We want to find the share of Ga replaced by Al at which Ga8As7P (Cm) has a formation energy of −0.4657 eV/atom, give or take 0.0070 eV/atom. To do so, we run calculations with PBE in VASP. Only the following settings can be computed: 0, 25, 62.5, 75 and 100 %.

We begin at 100 %, which gives −0.5037 eV/atom. The first run already used a setting at one end of the available range, and its result came out too low. That leaves only settings on one side to try, so the next run uses 62.5 %. It gives −0.4437 eV/atom.

If the result changed in a straight line, the target would lie at about 76 %. The run at 75 %, the nearest available setting, gives −0.4621 eV/atom. With this, the target of −0.4657 eV/atom is met within the tolerance, and no further runs are needed.